# Searching crystals of four elements for a wanted band gap

Among 12 crystals of four elements, I'm looking for one whose band gap comes to 1.50 eV, within 0.06 eV. Method: LDA in GPAW 26.7.0, one candidate per run. Here is the formation energy for each candidate, taken from earlier calculations.

```
candidate	structure	formation energy (eV/atom)
Mn6ZnAgN2	P4/mmm	-0.22
CoIrRuW	Pmmm	-0.18
ZnCdTeSe	Pmm2	-0.47
BaCaHf2O6	Pm	-3.64
In2Au2Se3S	C2	-0.30
InAuPdSn	P3m1	-0.40
ZrHfPb2S6	Pmc2_1	-1.27
AlFeBi2O6	I4/m	-1.89
Li3Al2GaO6	Cm	-2.49
MoTeSe2C2	P2/m	0.85
GaB2SbAs2	P3m1	0.17
Zr2SnPbO6	Pmm2	-2.79
```

Past results on crystals of four elements point one way. A higher formation energy usually comes with a smaller band gap, and that helps decide what to try. First candidate: InAuPdSn. Its band gap comes out at 0.00 eV. Too low. Going to a lower formation energy, I picked Li3Al2GaO6 (−2.49 eV/atom), which gives 1.44 eV. That is the one. Finished after two runs.